### Crystals that contain nitrogen: looking for a given Young's modulus

Using r2SCAN in VASP 6.6.1, we calculate the Young's modulus of candidates from a set of 11 crystals that contain nitrogen, one at a time, until one lies within 10.00 GPa of 302.10 GPa. Earlier calculations give the volume per atom for each of the candidates, as listed below.

```
candidate          volume per atom (Å³)
InAlN2 (P3m1)                      12.9
Ca3SiN (Pm-3m)                     22.0
GaIn3N4 (Pm-3m)                    12.0
ThBrN (P4/nmm)                     22.3
Ga4SbN3 (P6_3mc)                   15.0
ZrHf3N4 (Pm-3m)                    11.6
Sc2AlInN4 (P-4m2)                  13.7
Zr2CN (Pmmn)                       12.6
Hf2TeN2 (P-3m1)                    16.2
AlBPN (P3m1)                       11.4
Hf2SN2 (P-3m1)                     14.1
```

Within crystals that contain nitrogen, earlier results link the two properties. Crystals with a larger volume per atom mostly have a lower Young's modulus, and we pick the next candidate with this in mind.

The first candidate is InAlN2, and its Young's modulus comes out as 211.47 GPa. Too low. We pick AlBPN, whose volume per atom is smaller at 11.4 Å³, and obtain 308.40 GPa. With this result, the crystal we were after has been found.